The goal is a lattice parameter c of 13.389 Å for CsK5Cl6 (C2/m), within 0.020 Å. We vary the share of Cl replaced by Te and calculate each setting with PBE in GPAW. We pick the answer from 0, 5.56, 8.33 and 16.67 %, because those are the only settings we can run.

Our first run uses 5.56 % and returns 13.094 Å.

Since the value is too low and one point gives no direction, we add a run at 0 %, which yields 12.994 Å.

The last step moves the result in the wrong direction. We turn back to 8.33 % and get 13.139 Å.

We keep going the same way and try 16.67 %, which gives 13.386 Å.

The result falls within the tolerance, and we stop after four runs.

For reference, the next table shows each run from this page in the order in which it was made.

| share replaced (%) | c (Å) |
|---|---|
| 5.56 | 13.094 |
| 0 | 12.994 |
| 8.33 | 13.139 |
| 16.67 | 13.386 |